**A target electron affinity for CdMoSeO6 (single layer) and the biaxial strain in its plane that yields it**

We vary the biaxial strain in its plane for CdMoSeO6 (single layer). The goal is an electron affinity of 5.445 eV, within 0.005 eV. The calculations use LDA in GPAW. Structure relaxation was done separately, with r2SCAN. The runs are limited to -3, -1.5, 0, +1.5 and +3 %.

The first run is at -1.5 %. It gives 5.435 eV. The value falls short of the target. A second run is needed to see the trend. At 0 % we get 5.448 eV. The result agrees with 5.445 eV within the tolerance. The search ends after two runs.